Identifying a crystal with a prescribed work function among films that contain gold

Calculations with revPBE in SIESTA are used to find, among 11 films that contain gold, a crystal with a work function of 3.692 eV, within 0.100 eV. The candidates are treated one at a time.

Earlier calculations provide the mean nearest-neighbour distance for every candidate. These values are collected below.

```
candidate       crystal structure                    film  mean nearest-neighbour distance (Å)
NiCuAuPt3(100)                  –  9 Å, Ni at the surface                                2.582
AuO2(001)                       –  7 Å, Au at the surface                                2.123
Mg6CdAu(10-11)                  –  7 Å, Au at the surface                                2.876
AuSn4(001)                   Ccce                  13.3 Å                                2.886
CuAgAuPt3(100)                  –  9 Å, Ag at the surface                                2.713
Ag2AuO6(001)                    –  7 Å, Ag at the surface                                2.107
Ag2Au(0001)             CdI2 type                  14.5 Å                                2.959
Fe2Au(111)                      –  7 Å, Fe at the surface                                2.785
LaMgAlAu(110)               F-43m                  10.2 Å                                2.981
CuAu2Pt3(100)                   –  9 Å, Au at the surface                                2.719
AuPd2(111)                      –  7 Å, Pd at the surface                                2.881
```

Among films that contain gold, a larger mean nearest-neighbour distance has generally been found to accompany a smaller work function in earlier results. The selection of candidates is guided accordingly.

For AuPd2(111), the first crystal considered, the work function comes out as 5.014 eV. The result is above the target, which points to a crystal with a larger mean nearest-neighbour distance. For LaMgAlAu(110), with a mean nearest-neighbour distance of 2.981 Å, the value obtained is 2.973 eV. A straight line through the last two results places the target at a mean nearest-neighbour distance of about 2.946 Å. Of the remaining candidates, Ag2Au(0001) comes nearest, with 2.959 Å, and it gives 4.364 eV. None of the untried candidates has a mean nearest-neighbour distance between 2.959 Å and 2.981 Å, which is the range that the results and the guiding rule indicate for the wanted crystal. The search is therefore closed without a result. The nearest value obtained was 4.364 eV, for Ag2Au(0001).